Uniaxial stress of Ge3SnSe2S2 (Pm) as a function of strain along [010] under uniaxial stress

For Ge3SnSe2S2 (Pm), which strain along [010] under uniaxial stress gives a uniaxial stress of 0.6 GPa, within 0.1 GPa? Each run is a rev-vdW-DF2 calculation in VASP 6.6.1. The set of possible settings is fixed. It consists of -2.4, -1.2, +1.2 and +2.4 %.

The first run is at −2.4 %. It gives −1.3 GPa. Because more stretching needs more tensile stress and the current value is too low, the next setting to try is +1.2 %. This yields 0.6 GPa. This lies within the tolerance. The search ends.